### Which of the crystals that contain iron has the required maximum instantaneous d-shell moment?

We are given 13 crystals that contain iron and wish to find one whose maximum instantaneous d-shell moment lies within 0.020 μB of 2.530 μB. The maximum instantaneous d-shell moment is computed for a single candidate at a time, with PBEsol+DMFT in w2dynamics 1.1.5 on the bands of Quantum ESPRESSO 7.5. It should be borne in mind that the atomic positions and cell shapes come from a prior relaxation with PBEsol. The DMFT results are for the paramagnetic state at 600 K.

For each candidate the maximum lasting d-shell moment has been calculated before, and the values are listed in the table.

| candidate | structure | max. lasting moment of a d shell (μB) |
|---|---|---|
| In2Fe4Co | R-3m | 2.16 |
| FeCo5 | P-62m | 1.42 |
| FeCoSi | P-3m1 | 2.33 |
| Fe3Sn | Cu3Au type | 1.76 |
| Mn3Zn12Fe | Im-3m | 2.20 |
| FeNiSb | P-62m | 1.77 |
| Fe3Ni | C2/m | 1.61 |
| FeCo2Ni | P4/mmm | 2.08 |
| FeCu3Se2S2 | P-42m | 2.37 |
| FeCo8 | I4/mmm | 1.70 |
| FeCo3Si2 | Cm | 2.27 |
| Fe2As2O7 | C2/m | 3.84 |
| GaFe2AgTe4 | P1 | 2.74 |

Earlier results for crystals that contain iron show that those with a larger maximum lasting d-shell moment mostly have a larger maximum instantaneous d-shell moment. We use this to guide the choice. The search opens with FeCo5, which gives 2.229 μB. Since the value is too low, we choose FeNiSb, with a larger maximum lasting d-shell moment of 1.77 μB, and obtain 2.295 μB. The straight line through the last pair of results reaches the target at a maximum lasting d-shell moment of about 3.02 μB. We therefore take GaFe2AgTe4, whose maximum lasting d-shell moment is 2.74 μB, and find 2.873 μB. A linear estimate from the last two results points to a maximum lasting d-shell moment of roughly 2.16 μB. Among those not yet tried, In2Fe4Co lies nearest with 2.16 μB, and we obtain 2.518 μB. So this is the crystal we were seeking, and no further candidates need be examined.